## Ag2O (Pn-3m): setting the volume per atom with the share of O replaced by S

The question here is at which share of O replaced by S the volume per atom of Ag2O (Pn-3m) reaches 17.51 Å³, within 0.40 Å³. We answer it with PBEsol calculations in the unnamed code. The available settings are limited to 0, 25, 50, 75 and 100 %.

At 25 %, the first calculation yields 19.20 Å³. Since the value is too high and one run shows no direction, we add a run at 50 %. It comes out at 20.83 Å³. Since the value moved away from the target, we go the other way to 0 %, which gives 17.38 Å³. This lies within the tolerance around the target of 17.51 Å³, and the search stops after three runs.